The question is which of 11 crystals of space group P3m1 that contain arsenic has an elastic constant C33 of 87.32 GPa, within 3.00 GPa. The elastic constant C33 is calculated with PET-OMat-S in UPET, one candidate after the other.

The following table gives the known mean nearest-neighbour distance of the candidates. All values are from earlier calculations.

| candidate | mean nearest-neighbour distance (Å) |
|---|---|
| Al3GaIn2As6 | 2.52 |
| FeRhBiAs | 2.57 |
| Ga3SbAs2 | 2.52 |
| Ga2In2BiAs3 | 2.62 |
| Ga3InAs2N2 | 2.19 |
| Ga2InBAs4 | 2.37 |
| VPbAsN | 2.26 |
| CdGeAsN | 2.11 |
| CoRhBiAs | 2.54 |
| MgCd2AsP | 2.73 |
| ScIn4SbAs5N | 2.56 |

In earlier results for crystals of space group P3m1 that contain arsenic, the mean nearest-neighbour distance and the elastic constant C33 mostly move in opposite directions. A larger mean nearest-neighbour distance points to a lower elastic constant C33. This guides the search.

1. First candidate: Ga2InBAs4. Result: 151.56 GPa.
2. Above the target, so we move to a larger mean nearest-neighbour distance. MgCd2AsP has 2.73 Å and gives 83.77 GPa.
3. Too low. We pick a candidate with a smaller mean nearest-neighbour distance, Ga2In2BiAs3 (2.62 Å). The result is 86.63 GPa.

This crystal meets the target of 87.32 GPa. The search ends here.